# Screening crystals of space group P3m1 that contain carbon for a target density

To find which of 10 crystals of space group P3m1 that contain carbon reaches a density of 4.54 g/cm³ (within 0.20 g/cm³), candidates were run one by one with TPSS in VASP. Known values of mean atomic mass for all candidates are given in the following table.

| candidate | mean atomic mass (u) |
|---|---|
| TaSiC2 | 58.3 |
| WSiC2 | 59.0 |
| HfTi2CN2 | 52.4 |
| VWC | 82.3 |
| HfTiSi4C6 | 34.2 |
| WSi2C3 | 46.0 |
| TiSiC2 | 25.0 |
| MoSi2C3 | 31.4 |
| HfSiC2 | 57.6 |
| Si3GeSnC3 | 39.0 |

Guided by earlier results for crystals of space group P3m1 that contain carbon, where a higher mean atomic mass mostly came with a higher density, the search picks candidates accordingly. TaSiC2 was calculated first and gives 7.84 g/cm³. Too high. Moving to a lower mean atomic mass, the next candidate is HfTiSi4C6 (34.2 u), which gives 4.84 g/cm³. On a linear estimate, the target corresponds to a mean atomic mass of about 31.8 u. Running MoSi2C3, the closest remaining candidate at 31.4 u, gives 4.64 g/cm³. This is the crystal the search was looking for, so it ends here.